**Reaching a target density in BiBrO (Pnma) by varying the biaxial strain in the (001) plane**

The task is to find the biaxial strain in the (001) plane that brings the density of BiBrO (Pnma) to 7.107 g/cm³, within 0.010 g/cm³. Each run is a PET-OMat-S calculation in UPET 0.3.1. Only the settings 0, +0.75, +1.5 and +2.25 % are open to us.

The search starts at 0 %, which gives 7.283 g/cm³. So far the value is too high. We know that stretching a crystal usually lowers its density. The search therefore moves to +0.75 %. The result is 7.201 g/cm³. Draw a straight line through the last two results. It meets the target near +1.61 %. We run the nearest setting, +1.5 %, and get 7.111 g/cm³. That result is close enough to the target of 7.107 g/cm³. The search stops here.